**Point defects in crystals that contain selenium: locating a target change in volume per atom**

The task is to find a crystal with a change in volume per atom of -0.8 %, within 0.1 %, among 11 point defects in crystals that contain selenium. The change in volume per atom of each candidate is computed separately with r2SCAN in the unnamed plane-wave code.

The table lists the distance to the site's neighbours of every candidate, taken from earlier calculations.

| candidate | crystal structure | defect | mean distance to neighbours (Å) |
|---|---|---|---|
| Mo3Se4 | R-3 | Te-doped, cell of 28 atoms | 2.7395 |
| Zn5Cd2Se2S5 | R3m | 25% Sb | 2.6803 |
| Mg6Se5S | C2/m | Sb-doped, cell of 48 atoms | 2.8577 |
| Bi2SeO2 | I4/mmm | 6.25% Ru | 2.2990 |
| PtTeSe | P3m1 | Sb-doped, cell of 27 atoms | 2.8506 |
| Cd5SeS4 | R3m | Cl-doped, cell of 30 atoms | 2.7846 |
| Cd4Te3Se | Pm | Al-doped, cell of 32 atoms | 2.5814 |
| MgZnSe2 | P3m1 | 5.56% Ga | 2.5392 |
| MgZn6Te2Se5 | R3m | Sb-doped, cell of 42 atoms | 2.9930 |
| Ga2Se3 | Cc | Hg-doped, cell of 50 atoms | 2.6572 |
| Cu2ZnSnSe4 | I-4 | S-doped, cell of 40 atoms | 2.3479 |

The choice is guided by a trend seen in earlier results for point defects in crystals that contain selenium: a larger distance to the site's neighbours mostly comes with a larger change in volume per atom.

1. A first calculation, for Al-doped Cd4Te3Se, yields a change in volume per atom of -0.1 %.
2. This result is too high. A crystal with a smaller distance to the site's neighbours is tried next. That is MgZnSe2 with 5.56% Ga, with a distance to the site's neighbours of 2.5392 Å. It gives 0.2 %.
3. The rule of thumb fails for MgZnSe2 with 5.56% Ga: its result is further from the target. The distance to the site's neighbours does not account for everything, so the search goes on. Since the value exceeded the target, the next candidate had a smaller distance to the site's neighbours. This was S-doped Cu2ZnSnSe4 (2.3479 Å), which gave -0.8 %.

This crystal is the one sought, and the search ends.